### Locating the biaxial strain in the (0001) plane at which HfNb3O8 (R-3m) reaches a target volume per atom

Search over biaxial strain in the (0001) plane for HfNb3O8 (R-3m). Goal: volume per atom 10.37 Å³ ± 0.02 Å³. Each run uses PET-OMAD-S in UPET. The available settings are limited to -2, -1, 0, +1 and +2 %.

Run 1 at 0 % yields 10.20 Å³.

The value is too low. Since stretching a crystal usually gives it more volume, the next setting is +2 %, which gives 10.36 Å³.

The target was 10.37 Å³. This result is within tolerance, and the search stops here.